The aim is to find the pressure at which Zr3HfO8 (R-3m) has a volume per atom of 10.90 Å³ to within 0.02 Å³, using PBE in Quantum ESPRESSO. The settings open to us are limited to 0, 2.5, 5 and 7.5 GPa.

The first run, at 0 GPa, gives 11.12 Å³.

The value so far is too high. Since pressure lowers the volume per atom, the next run uses 5 GPa, which gives 10.90 Å³. That falls within the tolerance, which ends the search after two runs.